Search among gallium-doped crystals that contain oxygen for a given maximum gap near the Fermi level

Which of 15 gallium-doped crystals that contain oxygen has a maximum gap near the Fermi level of 1.251 eV, within 0.100 eV? Candidates are calculated one after another with PBEsol, run in VASP. Known change in volume per atom of the candidates, from previous calculations:

\begin{tabular}{lrrr}
\hline
candidate & crystal structure & defect & change in volume (\%) \\
\hline
Mg2TiSiO6 & R3 & Ga-doped, cell of 40 atoms & 2.460 \\
ZnO & zinc blende & Ga-doped, cell of 32 atoms & 0.647 \\
Na2MgC2O6 & R-3 & Ga-doped, cell of 44 atoms & 3.914 \\
MgMnO3 & R-3 & Ga-doped, cell of 40 atoms & -0.098 \\
Ba2ZnGe2O7 & P-42\_1m & Ga-doped, cell of 24 atoms & 0.295 \\
MgSnO3 & R-3 & Ga-doped, cell of 40 atoms & 0.538 \\
TiSnO4 & F-43m & Ga-doped, cell of 24 atoms & 0.041 \\
SiCO4 & C222\_1 & Ga-doped, cell of 24 atoms & 12.174 \\
Al2O3 & C2/m & Ga-doped, cell of 30 atoms & 1.167 \\
Na2GeO3 & Cmc2\_1 & Ga-doped, cell of 36 atoms & 0.727 \\
Zr2HfSiO8 & I-4 & Ga-doped, cell of 48 atoms & 0.836 \\
PbTiO3 & P4mm & Ga-doped, cell of 30 atoms & 1.654 \\
Si3SnO8 & C2 & Ga-doped, cell of 24 atoms & 2.411 \\
Mg3CdO4 & P-4m2 & Ga-doped, cell of 32 atoms & 0.374 \\
SnO2 & P4\_2/mnm & Ga-doped, cell of 24 atoms & -1.522 \\
\hline
\end{tabular}

The choice was guided by earlier results for gallium-doped crystals that contain oxygen: where the change in volume per atom is larger, the maximum gap near the Fermi level is mostly larger as well.

For Ga-doped Si3SnO8, taken first, the maximum gap near the Fermi level is 3.224 eV. The result is too high, so a crystal with a smaller change in volume per atom is taken next: Ga-doped SnO2, with -1.522 %. It gives 1.130 eV. The last two results, joined by a straight line, point to a change in volume per atom of about -1.295 %. Nearest among those left is Ga-doped MgMnO3 (-0.098 %), which gives 1.647 eV. The search is closed with no result. The results and the guiding rule place the change in volume per atom of the wanted crystal between -1.522 % and -0.098 %. None of the candidates not yet tried has a change in volume per atom in that range. The closest was Ga-doped SnO2, with 1.130 eV.